**Screening crystals that contain antimony for a wanted value of minimum optical phonon frequency**

Problem: which of 10 crystals that contain antimony has a minimum optical phonon frequency of 34 cm⁻¹, within 2 cm⁻¹? I calculate the minimum optical phonon frequency with PET-OMat-S in UPET, one candidate at a time.

I start from the bulk moduli found in earlier calculations, listed here for each candidate.

```
candidate     structure  bulk modulus (GPa)
Ga6Sb5P            Pmm2                  47
MnNi2Sb         Heusler                 130
GaB2Sb2As          P3m1                  74
Ni2SbBr           P-4m2                  54
Al5Sb2As2P          R3m                  60
Al2In3Sb4N          R3m                  44
AlIn7Sb2N6           Pm                  41
GaInSbAs           Pmm2                  45
La2CoCuSb4        P-4m2                  65
Al4Ga4Sb5As3       P3m1                  50
```

Earlier results for crystals that contain antimony show that those with a higher bulk modulus mostly have a higher minimum optical phonon frequency. I use this to choose the next candidate.

I start with Ni2SbBr, whose minimum optical phonon frequency comes out as 73 cm⁻¹. The value is too high, so the next candidate is AlIn7Sb2N6, with a lower bulk modulus of 41 GPa. It yields 34 cm⁻¹. That matches the target of 34 cm⁻¹ within the tolerance, so I stop here.